The question is at which biaxial strain in the (100) plane the in-plane stress of Co4Pd (I4/mmm) reaches -4.657 GPa, within 0.500 GPa, and PET-OMat-S calculations in UPET are used to find it. The calculations can only be done at -1.5, -0.75, +0.75 and +1.5 %, not at values in between.

Starting at +0.75 %, the calculation yields 2.470 GPa. Because more stretching needs more tensile stress, a result that is too high points toward -1.5 %. Running that setting gives -4.971 GPa. That is within the tolerance of the target, so the search stops here.